## Searching among crystals that contain germanium for a given longitudinal speed of sound

The target is a longitudinal speed of sound of 5.982 km/s, within 0.100 km/s, among 11 crystals that contain germanium. Each candidate is calculated separately with SevenNet-0 in SevenNet 0.13.0.

Earlier calculations give the volume per atom of each candidate:

| candidate | volume per atom (Å³) |
|---|---|
| MgZnGeSnO6 (R3) | 11.054 |
| Li8GePbO8 (Amm2) | 10.725 |
| Zn4SiGeO8 (I-4) | 12.228 |
| Ni3PdGe4 (Pm) | 14.385 |
| Ni2PdPtGe4 (Pm) | 15.110 |
| ZrSiGeSnO8 (I-4m2) | 11.690 |
| CdGeN2 (P2_1/c) | 14.460 |
| HfIn2GeO7 (Cm) | 14.518 |
| MgGe2O5 (Cmcm) | 11.030 |
| Ge5SnPb4 (I-4m2) | 33.088 |
| Nb2GeO6 (P-3m1) | 11.098 |

The choice is guided by earlier results for crystals that contain germanium: where the volume per atom is larger, values of longitudinal speed of sound are mostly lower. For CdGeN2, the first candidate, the longitudinal speed of sound is 5.242 km/s. That is too low, so a crystal with a smaller volume per atom comes next: Nb2GeO6, with 11.098 Å³. It gives 6.748 km/s. Through the last two results, a straight line meets the target near a volume per atom of 12.808 Å³. Zn4SiGeO8, with 12.228 Å³, is closest of those left and gives 6.046 km/s. The search therefore ends here with the crystal sought.